The task is to find a crystal with an ionisation energy of 2.2 eV among 12 films that contain hydrogen. A result within 0.2 eV counts. We run PBEsol in GPAW, one candidate at a time. Earlier calculations give the band gap of each candidate. They are listed below.

| candidate | crystal structure | film | band gap (eV) |
|---|---|---|---|
| Li4PH(001) | I4_1/a | 6.0 Å | 1.513 |
| K4NiPtH4(110) | P4/mmm | 5.7 Å | 0.390 |
| NaLi2H3(10-10) | P-3m1 | 5.3 Å | 2.497 |
| BaHCl(100) | P4/nmm | 6.5 Å | 3.133 |
| CuH(10-10) | wurtzite | 9.8 Å | 0.476 |
| AgHF2(11-20) | R-3m | 9.2 Å | 1.700 |
| BaAlSiH(11-20) | P3m1 | 4.3 Å | 0.547 |
| CsHF2(100) | I4/mcm | 15.3 Å | 6.407 |
| Na4H2ICl(11-20) | – | 7 Å, I at the surface | 3.288 |
| Si2Ge2H(010) | – | 13 Å, H-capped, H at the surface | 0.399 |
| NaBH4(001) | P4_2/nmc | 11.6 Å | 5.777 |
| MgZnHF3(110) | Cmcm | 9.0 Å | 5.158 |

We can use a trend seen in films that contain hydrogen. Those with a larger band gap mostly have a higher ionisation energy.

The first candidate is Si2Ge2H(010). Its ionisation energy comes out at 4.3 eV. Above the target, so the next candidate should have a smaller band gap. K4NiPtH4(110), at 0.390 eV, gives 2.2 eV. So this is the crystal that matches the target of 2.2 eV. The search ends.